GPAW calculations with r2SCAN guide the search. The target is a lattice parameter a of 5.7000 Å for Ge (diamond), within 0.0030 Å. We vary the share of Ge replaced by As. We can run the calculation only at 0, 3.12, 6.25 and 12.5 %.

We begin with 6.25 %. This gives 5.7126 Å. This is above the target. We do not yet know the direction, so a second run at 0 % follows. It yields 5.6819 Å. A straight line through the last two runs reaches the target at about 3.7 %. The nearest available setting is 3.12 %. It gives 5.7006 Å. The search ends here. 3.12 % gives 5.7006 Å, which meets the target of 5.7000 Å.

The table below gives the runs in the sequence they were made.

```
share replaced (%)   a (Å)
6.25                5.7126
0                   5.6819
3.12                5.7006
```